Search among crystals of four elements for a given volume per atom

Goal: find which of 11 crystals of four elements has a volume per atom of 11.01 Å³, within 0.40 Å³. The volume per atom is calculated for one candidate at a time with LDA in the unnamed code.

Known mean atomic mass of each candidate:

```
candidate   structure  mean atomic mass (u)
BaEuTi2O6       I-42m                  48.1
Ga3BSbP3         Pmm2                  54.3
NaLiNb2O6          R3                  31.2
Sr2HfTiO6        I4/m                  49.8
Li2VBiO6         P4/m                  37.0
SrAl2SnO6       I-42m                  35.6
VSnPbC           Pmm2                  97.2
V3Co2NiSi3       P3m1                  46.0
Cd2Pb2SeS3     I4/mmm                 101.8
Rb2KNb3O9        P3m1                  42.2
V2MnCdO7           C2                  34.7
```

Among crystals of four elements, a higher mean atomic mass has mostly gone with a larger volume per atom in earlier results, so that guides which candidate to try. The first candidate is VSnPbC. Its volume per atom comes out as 20.56 Å³. That is too high, so the next candidate should have a lower mean atomic mass: V3Co2NiSi3, with 46.0 u, which gives 12.81 Å³. Following a straight line through the last two results, a mean atomic mass of about 34.1 u should fit. V2MnCdO7, with 34.7 u, is the nearest remaining and gives 12.26 Å³. The value lies above the target. A lower mean atomic mass is called for, and NaLiNb2O6, at 31.2 u, gives 10.94 Å³. Found after four runs: this crystal is within the tolerance of the target value.